The question is which of 13 crystals that contain zinc has a band gap of 2.091 eV, within 0.200 eV. I calculated the band gap for one candidate at a time, with vdW-DF-cx in VASP. The structures were not relaxed with the method used here. That step was done with r2SCAN. The mean atomic mass is already known for each candidate. Here it is:

```
candidate           mean atomic mass (u)
ZnCN2 (R-3m)                       26.35
Zn2GaIn3O8 (R-3m)                  48.07
ZnHgTeSe (P3m1)                   118.14
ZnSnPb2Te4 (P2/m)                 138.61
ZnGeN2 (Ima2)                      41.51
ZnCd2C3N6 (C2/m)                   34.19
Zn2AlAgTe4 (I-42m)                 97.00
CdZnS2 (I-42d)                     60.48
MgZnF4 (I4_1md)                    27.61
ZnBeS2 (I-42d)                     34.63
MgZn3F8 (Immm)                     31.04
ZnRu2Ge (P4/mmm)                   85.04
Mg3ZnF8 (Immm)                     24.19
```

Among crystals that contain zinc, a higher mean atomic mass mostly goes with a smaller band gap. That is what earlier results show. It guided my choice here.

I started with Mg3ZnF8, which gives 5.649 eV. Too high, so I picked Zn2AlAgTe4, whose mean atomic mass is higher at 97.00 u. Its result is 1.018 eV. Joining the last two results with a straight line, the target falls at a mean atomic mass of about 80.13 u. Of the remaining crystals, ZnRu2Ge is closest, at 85.04 u. It gives 0.000 eV. ZnRu2Ge took the result further from the target. That shows the mean atomic mass is only a rough guide. We're under the target, so the next candidate should have a lower mean atomic mass. ZnGeN2 has 41.51 u, and it comes out at 0.000 eV. That is too low. So the next candidate has a lower mean atomic mass: ZnCN2, at 26.35 u. It gives 2.061 eV. That matches the target of 2.091 eV. The search ends with this crystal, after five runs.